Using optB86b-vdW in VASP, the band gap is calculated candidate by candidate until one of the 10 crystals of space group C2/m comes within 0.070 eV of 0.572 eV. Before these calculations, the crystal structures had been relaxed with PBE.

For each candidate, the table gives the mean atomic mass, which is known beforehand.

```
candidate  mean atomic mass (u)
Ga2Ni3Sn2                    79
In2Ge2O7                     44
FeNi2Pt                      92
Si2Ge                        43
CuCrO2                       37
NbAlO4                       31
Cd4Pt3                      148
CoNi2Pt                      93
InCu7O4                      52
Ge4Sn3Se7                    86
```

Earlier results for crystals of space group C2/m show that those with a higher mean atomic mass mostly have a smaller band gap. This guides the choice of candidates. The search begins with FeNi2Pt, which gives 0.000 eV. The result falls short of the target. Moving to a lower mean atomic mass, the next candidate is Ga2Ni3Sn2 (79 u), which gives 0.000 eV. Too low. The search turns to InCu7O4, whose mean atomic mass of 52 u is lower, and finds 0.550 eV. With this result, the search has found its crystal.